# Finding a crystal with a target effective electron mass among crystals that contain aluminium

Among 13 crystals that contain aluminium, find one with an effective electron mass of 0.570 mₑ (tolerance 0.020 mₑ). Calculations: AM05 in VASP, one candidate per run. All structures had been relaxed with r2SCAN before these runs. The band gap of every candidate is already known from previous calculations:

```
candidate	structure	band gap (eV)
Al2Ga4P3N3	C222	1.004
AlIn5P6	Cm	0.919
ScAlSb2O6	R3m	3.270
Rb2KAlF6	Fm-3m	6.815
ScAlCdTe2S2	C2	1.662
Al2GaB3N6	P3m1	3.496
GaAlN2	Cm	2.988
AlInBP3	Cm	0.574
Al2HgS4	I-4	2.068
AlGa2As2P	P3m1	1.059
AlGa2In2P5	R3m	0.896
CaAlNO	Pmc2_1	1.889
Al3AsP2	P-4m2	1.278
```

Going by past results for crystals that contain aluminium, those with a larger band gap mostly show a larger effective electron mass, and the candidate is chosen accordingly. Starting with AlIn5P6: 0.079 mₑ. Too low. A larger band gap should help, so the next candidate is Al2GaB3N6, with a band gap of 3.496 eV. It gives 0.573 mₑ. It matches 0.570 mₑ, which ends the search after two runs.